Using PBEsol in VASP 6.6.1, we look for the biaxial strain in the (001) plane that brings the band gap of Al2O3 (C2/m) to 4.83 eV, with a tolerance of 0.01 eV. The available settings are limited to -3, -2, -1 and 0 %.

Starting at 0 %, the result is 4.54 eV. The first run already used a setting at one end of the range, and its result came out too low. That leaves only the settings on one side, so the next run uses -1 %, which gives 4.64 eV. A straight line through the last two runs reaches the target at about -2.9 %. The nearest setting available is -3 %, which gives 4.82 eV. The result falls within the tolerance, so the search is finished after three runs.